Which share of As replaced by P puts the mean nearest-neighbour distance of CdAs2 (I4_122) at 2.4193 Å, allowing 0.0060 Å either way? Runs with PET-OMAD-S in UPET provide the answer. Runs were possible at a fixed set of values, namely 0, 25, 50, 75 and 100 %.

We start at 75 %. The result is 2.3487 Å. So far the value is too low. To learn which way to move, we also run at 25 %. That gives 2.4343 Å.

The target lies between the results at 25 % and 75 %. So the next run is at 50 %, between the two. It gives 2.4181 Å. This result is close enough to the target of 2.4193 Å. The search is over after three runs. Between the runs, an interpolation puts exactly 2.4193 Å at about 48.1 %.